## Which of the crystals of space group Cc that contain nitrogen came closest to the wanted effective electron mass

Which of 9 crystals of space group Cc that contain nitrogen had an effective electron mass of 0.388 mₑ, within 0.020 mₑ? To find out, we calculated the effective electron mass of one candidate at a time, using PBEsol in Quantum ESPRESSO. The following table shows the band gap for each candidate, taken from earlier calculations.

| candidate | band gap (eV) |
|---|---|
| Si3Ge3N8 | 3.323 |
| Zn3AlGaN4 | 0.924 |
| HfGeN2O | 3.422 |
| Zn3GaBN4 | 0.764 |
| Al2InN3 | 2.004 |
| Ge2SiN4 | 2.588 |
| YZnSiN3 | 2.166 |
| ZnInSiN3 | 1.575 |
| Si2GeN4 | 3.378 |

Among crystals of space group Cc that contain nitrogen, a larger band gap had mostly gone together with a larger effective electron mass in earlier results. This pattern helped us decide which candidate to try. We began with Si2GeN4 and obtained an effective electron mass of 0.512 mₑ. Too high. We moved to a crystal with a smaller band gap and chose Ge2SiN4, at 2.588 eV. Its result was 0.303 mₑ. We were below the target. Following the rule of thumb, we tried Si3Ge3N8, whose band gap of 3.323 eV is larger. The result was 0.383 mₑ. The value lay within the tolerance, so this crystal was the one, and the search was complete after three runs.